Screening crystals of space group R32 for a target formation energy

Calculations with TPSS in VASP 6.6.1 are made one candidate at a time to find which of 8 crystals of space group R32 has a formation energy of -0.83 eV/atom, within 0.09 eV/atom. For each candidate, the volume per atom from previous calculations is given in the table below.

```
candidate  volume per atom (Å³)
Ni3S2                    13.242
Sc5AlN6                  12.973
ZrIn2PbO6                13.702
V3S2                     14.237
ZrAl2PbO6                10.491
ScInO3                   12.504
Sc2ZrPbO6                12.907
ScGaO3                   10.891
```

Earlier results for crystals of space group R32 show that a larger volume per atom mostly comes with a higher formation energy. This trend guides the choice of candidates.

1. Candidate 1 is Sc2ZrPbO6, and the result is -2.89 eV/atom.
2. Since the value falls short of the target, a crystal with a larger volume per atom is chosen next. This is V3S2, at 14.237 Å³, which gives -0.45 eV/atom.
3. A linear estimate based on the last two results points to a volume per atom of about 14.030 Å³, and ZrIn2PbO6, the nearest remaining candidate at 13.702 Å³, yields -1.83 eV/atom.

The search ends without a match. From the results so far and the rule that guided the search, the wanted crystal should have a volume per atom between 13.702 Å³ and 14.237 Å³, but none of the untried candidates lies in that interval. The closest result was that of V3S2, at -0.45 eV/atom.